**Locating a desired band gap among crystals that contain aluminium**

We sought, among 11 crystals that contain aluminium, one with a band gap of 1.69 eV, within 0.10 eV. The band gap was calculated for one candidate at a time, using revTPSS in VASP. The crystal structures used here had previously been relaxed with PBE. The mean atomic mass of each candidate is already known and listed below.

```
candidate       structure  mean atomic mass (u)
MgZrAl2O6             R32                    27
NbAlO4             P2_1/c                    31
ScAlN2             P4/mmm                    25
Y4AlPd4Bi            P4/m                   102
AlGa2AsN4              Pm                    37
Al4GaSb5              R3m                    79
AlGa2Sb3             Imm2                    89
AlGa3O6                R3                    33
AlGaIn3Sb4As           Cm                   100
ScAl2BN4               Pm                    21
AlAs          zinc blende                    51
```

In earlier results for crystals that contain aluminium, those with a higher mean atomic mass were mostly found to have a smaller band gap, and the candidates were selected accordingly.

1. We began with MgZrAl2O6, whose band gap comes out as 3.83 eV.
2. With the value above the target, we turned to Al4GaSb5, whose mean atomic mass is higher at 79 u, giving 0.67 eV.
3. Being too low, the value calls for a lower mean atomic mass. For AlAs, with 51 u, the result is 1.52 eV.
4. Following the linear estimate of about 45 u for the mean atomic mass, the next candidate was AlGa2AsN4 (37 u), which yields 0.00 eV.
5. Contrary to expectation, AlGa2AsN4 brought the result further away. Other factors besides the mean atomic mass play a role, and the search goes on. With the value below the target, we turned to NbAlO4, whose mean atomic mass is lower at 31 u, giving 1.72 eV.

The search among crystals stopped here, with the sought crystal identified after five runs.